The aim was a density of 5.07 g/cm³ for Ti4CN3 (Pmmm), to within 0.02 g/cm³, by adjusting the biaxial strain in the (001) plane. The calculations used PBEsol in Quantum ESPRESSO. It should be said that the calculations are restricted to 0, +1.5, +3 and +4.5 %.

At 0 %, the calculation gives 5.40 g/cm³.

Because stretching a crystal usually lowers its density, and the current value is too high, the appropriate next step is +3 %. The run there gives 5.18 g/cm³.

Linearly, the target would be reached at about +4.5 %. The nearest setting available is +4.5 %, and it yields 5.07 g/cm³.

This lies within the tolerance, so the search ends here.